We have 12 films with (100) faces. We want one whose minimum direct gap is 2.979 eV, give or take 0.100 eV. The minimum direct gap comes from r2SCAN calculations in VASP, one crystal after another. The table lists the mean nearest-neighbour distance for each candidate. These values come from earlier calculations.

| candidate | crystal structure | film | mean nearest-neighbour distance (Å) |
|---|---|---|---|
| ZnCd2SeS2(100) | I-4m2 | 4.1 Å | 2.384 |
| HfSiO4(100) | P-42_1m | 4.5 Å | 1.682 |
| Sr2MgWO6(100) | I4/m | 8.2 Å | 1.987 |
| Ga5P4N(100) | Imm2 | 3.7 Å | 2.113 |
| Pb2SeS(100) | Pmn2_1 | 8.6 Å | 2.798 |
| K2S3(100) | Cmc2_1 | 7.2 Å | 2.493 |
| Al5AsP4(100) | Imm2 | 5.8 Å | 2.343 |
| Ga3Sb2P(100) | Imm2 | 8.3 Å | 2.444 |
| SiGeO4(100) | Cmmm | 12.1 Å | 1.766 |
| In5Sb3P2(100) | Imm2 | 6.6 Å | 2.637 |
| HfNbNO3(100) | P2_1 | 5.0 Å | 1.947 |
| Al4InSb4P(100) | I-4 | 14.4 Å | 2.575 |

We use a trend from earlier results. In films with (100) faces, the minimum direct gap is mostly smaller when the mean nearest-neighbour distance is larger. The search begins with Al4InSb4P(100), which gives 0.731 eV. This is too low. So the next crystal should have a smaller mean nearest-neighbour distance. We take Sr2MgWO6(100), with mean nearest-neighbour distance 1.987 Å. It gives 2.132 eV. Too low. We move to a smaller mean nearest-neighbour distance and pick SiGeO4(100), whose mean nearest-neighbour distance is 1.766 Å. This gives 3.617 eV. From a straight line through the two most recent points, a mean nearest-neighbour distance of about 1.861 Å is expected to meet the target. Among those left, HfNbNO3(100) (1.947 Å) is nearest, and its result is 2.925 eV. The result is within the tolerance of the target. We have found the crystal.